### Finding a crystal with a chosen effective electron mass among crystals that contain potassium

Which of 14 crystals that contain potassium has an effective electron mass of 0.348 mₑ, within 0.070 mₑ? We calculate the effective electron mass for one candidate at a time. Each run uses PBE in the unnamed plane-wave code.

We start from known values. The table shows the minimum direct gap of each candidate, taken from earlier calculations.

```
candidate  structure  minimum direct gap (eV)
KIn2AgSe4        I-4                     0.59
KLaHf2O6        C2/m                     3.81
KLaHf2O6       Fm-3m                     2.58
KNbO3            R3m                     3.39
K4ZnBiAs         R3m                     0.53
KSn2BiO6        C2/m                     1.97
K4VSbO6           P3                     1.81
K2SnPbI6      P4/mmm                     0.82
KLiNbSbO6         R3                     2.56
KScTi2O6       Fm-3m                     1.15
KLuTi2O6        Amm2                     2.90
K3SI              R3                     1.79
KIn2AgS4         I-4                     1.04
KLaTi2O6        Pmm2                     2.52
```

Earlier results for crystals that contain potassium show a trend. Those with a larger minimum direct gap mostly have a larger effective electron mass. We use this to choose the next candidate.

KLaHf2O6 (Fm-3m) is calculated first. Its effective electron mass is 4.008 mₑ. This is too high. So we pick a crystal with a smaller minimum direct gap: KIn2AgSe4, with 0.59 eV. It gives 0.117 mₑ. A straight line through the last two results puts the target at a minimum direct gap of about 0.71 eV. Of the remaining candidates, K2SnPbI6 comes nearest, with 0.82 eV. It gives 0.141 mₑ. Too low. We move to a larger minimum direct gap and choose KIn2AgS4 (1.04 eV). The result is 0.179 mₑ. By a straight line through the last two results, we need a minimum direct gap of about 2.02 eV. KSn2BiO6 has 1.97 eV, the nearest value left. Its result is 0.385 mₑ. This crystal meets the tolerance. The search ends after five runs.